Selecting from crystals of space group R3m by maximum zone-centre phonon frequency without LO shift

The aim is to find, among 13 crystals of space group R3m, one with a maximum zone-centre phonon frequency without LO shift of 802 cm⁻¹ (tolerance 20 cm⁻¹). Candidates are calculated one by one using PBE in VASP 6.6.1. For each candidate, the volume per atom is already known from earlier calculations and is given here.

\begin{tabular}{lr}
\hline
candidate & volume per atom (Å³) \\
\hline
EuCO3 & 13.21 \\
Al5As4P & 22.98 \\
ScAlN2 & 12.65 \\
Mg2Cd2Te3Se & 33.58 \\
Ga2O3 & 10.67 \\
Al2In3Sb3As2 & 31.05 \\
Al7As5P2 & 22.74 \\
Ga2CS & 16.59 \\
CsLiBrCl & 31.11 \\
Hg5Te3Se2 & 34.44 \\
Al2Ga3SbAs4 & 24.89 \\
Ga2In3Sb2As3 & 29.90 \\
BaSrZr2O6 & 14.91 \\
\hline
\end{tabular}

Earlier results for crystals of space group R3m show that those with a larger volume per atom mostly have a lower maximum zone-centre phonon frequency without LO shift, and this guided the choice of candidates.

1. Starting with Mg2Cd2Te3Se, the calculated maximum zone-centre phonon frequency without LO shift is 289 cm⁻¹.
2. As the result falls short of the target, the next candidate has a smaller volume per atom. Al7As5P2 (22.74 Å³) yields 440 cm⁻¹.
3. With the result too low, the next choice is EuCO3, which has a smaller volume per atom (13.21 Å³). The calculation gives 1387 cm⁻¹.
4. Draw a straight line through the last two results. It reaches the target near a volume per atom of 19.10 Å³. The closest remaining candidate is Ga2CS (16.59 Å³), and it gives 598 cm⁻¹.
5. Taking the last two results as points on a straight line places the target at a volume per atom near 15.72 Å³. With 14.91 Å³, BaSrZr2O6 is the nearest remaining candidate. It gives 790 cm⁻¹.

The search ends with this crystal, whose result is within the tolerance.